The pressure is sought at which Ca2ZnCl2O2 (I4/mmm) has a lattice parameter a of 3.8813 Å, with a tolerance of 0.0070 Å. Calculations with PBEsol+D3 in SIESTA decide the question. Calculations are available only at the following settings: 0, 5, 10 and 15 GPa.

Starting at 0 GPa, the result is 3.9308 Å. The current result is too high, and pressure usually shortens the lattice parameters. The search therefore moves to 10 GPa. Result: 3.8354 Å. A straight line through the two most recent runs puts the target at roughly 5.2 GPa. The next run uses 5 GPa, the closest possible setting, and yields 3.8788 Å. The tolerance is met, and no further runs are needed. The search took three runs.